**Finding the biaxial strain in the (001) plane that gives ZnSnAsP (I2_12_12_1) the wanted in-plane stress**

In this exercise, the biaxial strain in the (001) plane is varied until the in-plane stress of ZnSnAsP (I2_12_12_1) lies within 0.200 GPa of -1.774 GPa. The in-plane stress is calculated with PET-MAD-S 1.6 in UPET. For this exercise, the available settings are limited to -2, -1, +1 and +2 %.

We start at +1 % and obtain 0.934 GPa. So far the result is too high, and it is known that more stretching needs more tensile stress. The search therefore continues with -2 % and obtains -1.902 GPa. With -1.902 GPa at -2 %, the search is finished after two runs. If one interpolates between the runs, -1.774 GPa itself falls at about -1.86 %.